Find one of 12 films that contain selenium whose ionisation energy is 5.7 eV, within 0.1 eV. You compute the candidates one after another using PBE in VASP. Previous calculations supply the band gap of all candidates, listed below.

```
candidate          crystal structure    film  band gap (eV)
SiSe2(110)                     I-42d  10.0 Å           1.95
Cd2SeS(100)                   Pmn2_1   6.4 Å           1.60
Pb3SeS2(110)                  I4/mmm  12.2 Å           1.15
ZnCd3Te2Se2(010)                  Cm  11.1 Å           1.26
Al2SeS(100)                   Pmn2_1   5.6 Å           0.60
SnPbSe2(11-20)                  R-3m   4.3 Å           1.28
CdHgTeSe(11-20)                  R3m   6.8 Å           1.05
ZnSe(110)                zinc blende  12.2 Å           1.64
Sb2Te2Se(010)                     Pm  10.5 Å           0.32
Mg4Te3Se(010)                     Cm   4.5 Å           2.91
Zn3Cd2SeS4(11-20)                R3m   8.0 Å           1.98
GeSn4Te4Se(11-20)                R3m   6.6 Å           0.50
```

For films that contain selenium, previous calculations show that band gap and ionisation energy mostly rise together. A larger band gap thus points to a higher ionisation energy, and we choose accordingly. The search begins with CdHgTeSe(11-20). The calculation yields an ionisation energy of 5.3 eV. The result lies below the target. You move to a larger band gap and pick Cd2SeS(100) (1.60 eV), which yields 5.8 eV. The value is close enough to 5.7 eV, so this crystal is the answer.